At which share of Se replaced by S does the mean nearest-neighbour distance of GaCuSe2 (I-42d) come to 2.282 Å, within 0.003 Å? Calculations with PBEsol in the unnamed code answer the question. For this question, the data set offers runs at 0, 25, 50, 75 and 100 % and nowhere else.

We start at 100 % and obtain 2.274 Å.

A value that is too low at the outermost setting leaves only one direction open. The search therefore tries 75 % next and obtains 2.288 Å.

No setting meets the target. The results at 75 % and 100 %, two neighbouring settings, bracket 2.282 Å, but neither lies within the tolerance. The closest is 75 %, with 2.288 Å, and a straight line between the two results reaches the target at about 86 %.